Tuning the mean nearest-neighbour distance of HfTiN2 (P-6m2) by share of Ti replaced by Mo

The goal is a mean nearest-neighbour distance of 2.1463 Å for HfTiN2 (P-6m2), within 0.0006 Å. We vary the share of Ti replaced by Mo and calculate with LDA in Quantum ESPRESSO 7.5. Calculations are available only at 0, 33.3, 66.7 and 100 %.

We start at 66.7 %. This gives 2.1521 Å. The result is too high. To find the direction, we run at 33.3 % and obtain 2.1482 Å.

This moves toward the target but falls short. At 0 %, further on, the result is 2.1466 Å. The result lies within the tolerance. The search ends after three runs.